Calculations with PET-OMat-S in UPET 0.3.1 are used to find the biaxial strain in the (010) plane that brings the volume per atom of WMoN2 (Pmm2) to 10.8 Å³, within 0.1 Å³. Calculations can be done at 0, +1.5, +3 and +4.5 % and at no other setting.

The first value, obtained at 0 %, is 10.3 Å³. It is known that stretching a crystal usually gives it more volume. With the current value too low, the search continues at +1.5 %, which yields 10.4 Å³. The direction was right, but the step was too short. A run further on, at +3 %, gives 10.6 Å³. A straight line through the last two runs reaches the target at about +4.5 %. The nearest setting available is +4.5 %, which gives 10.8 Å³. This agrees with 10.8 Å³ to within the tolerance, and the search is complete.